Finding a target effective hole mass among crystals that contain antimony

The question is which of these 14 crystals that contain antimony has an effective hole mass of 1.567 mₑ, within 0.070 mₑ. The effective hole mass is calculated with r2SCAN in VASP 6.6.1, one candidate at a time. Before these calculations, the structures had been relaxed with PBE.

For each candidate, the minimum direct gap from earlier calculations is as follows.

```
candidate,structure,minimum direct gap (eV)
Al2GaSb3,Imm2,1.152
Cs2BiSbO4,C2,2.611
Ga6SbAsP4,Cm,0.489
AlGaSbAs,R3m,0.673
BiSbS3,C2,1.843
Al4SbAs3,P-43m,1.115
AlGaSbP,Pmm2,0.655
TaAg2SbO6,R-3,2.146
Ba4NaSb3O,I4/mcm,1.216
LaLu2SbO6,R32,1.219
AlBSbAs,R3m,1.319
Al2SbAs,P3m1,0.688
NbPb2SbO6,Amm2,1.800
Na3Li3Sb2,P3m1,1.497
```

For crystals that contain antimony, earlier results link a larger minimum direct gap to a larger effective hole mass in most cases. This is used to pick the next candidate.

The first candidate is AlBSbAs, with an effective hole mass of 0.207 mₑ. To bring the value up, the next candidate has a larger minimum direct gap: TaAg2SbO6 (2.146 eV). The result is 1.964 mₑ. Drawing a straight line through the last two results gives a minimum direct gap of roughly 1.959 eV. The closest remaining match is BiSbS3 at 1.843 eV, with a result of 1.029 mₑ. After three runs, the search ends without a match. Going by the results so far and the rule that guided the search, the crystal we want should have a minimum direct gap between 1.843 eV and 2.146 eV, but none of the untried candidates falls in that window. The closest result was that of TaAg2SbO6, at 1.964 mₑ.